I want to find the pressure at which FeC5O5 (C2/c) has a lattice parameter b of 6.3734 Å, within 0.0200 Å. For this, I run rVV10 calculations in the unnamed plane-wave code. My calculations are restricted to the settings 0, 1.5, 3 and 4.5 GPa, so I cannot evaluate any value in between.

I start at 0 GPa. The result is 6.6787 Å. So far the value is too high. It is known that pressure usually shortens the lattice parameters. I therefore choose 3 GPa as the next setting and obtain 6.3672 Å. This is within the tolerance, so I stop here.